Which pressure gives H3C8N2O2 (P2_1) a band gap of 1.256 eV, within 0.020 eV? Runs with r2SCAN+D3(BJ) in the unnamed code settle it. Only 0, 1.5, 3, 4.5 and 6 GPa are available as settings for the runs.

We start at 0 GPa and obtain 1.476 eV.

The first run used an end setting of the range and its result was too high, so only settings on one side remain. The next is 3 GPa, which gives 1.259 eV.

The result is close enough to 1.256 eV, and the search ends here.